Task: among 8 crystals of space group F-43m, find one with a formation energy of −3.2874 eV/atom, within 0.0080 eV/atom. I compute one candidate at a time, using WC in ABINIT.

The volume per atom of every candidate is already known from earlier calculations. I list them here.

```
candidate   volume per atom (Å³)
LiInPtSn                   17.97
BaSrZrTiO6                 13.22
LiMgPtSn                   16.63
LiCdPtSn                   17.32
LiHfAlPd                   15.43
LiTiAlPd                   14.19
LiZrAlPd                   15.71
LiAlPtSn                   16.16
```

For crystals of space group F-43m, I know from earlier results that the formation energy is mostly higher when the volume per atom is larger. I pick candidates accordingly.

LiAlPtSn comes first. It gives −0.5651 eV/atom. Too high. Moving to a smaller volume per atom, the next choice is BaSrZrTiO6 (13.22 Å³), which yields −3.2909 eV/atom. This crystal fits, which ends the search.